The band gap of ZnCd2Cl6 (single layer) is to be brought to 3.97 eV, within 0.01 eV, by adjusting the biaxial strain in its plane. Each run is an LDA calculation in VASP. The settings open to calculation are restricted to 0, +1.2, +2.4 and +3.6 %.

A first run at 0 % gives 4.04 eV. At the extreme setting used first, the value was too high. This leaves only the settings on one side to be tried. The run at +2.4 % gives 3.97 eV. The result meets the target within the tolerance, and the search stops here, after two runs.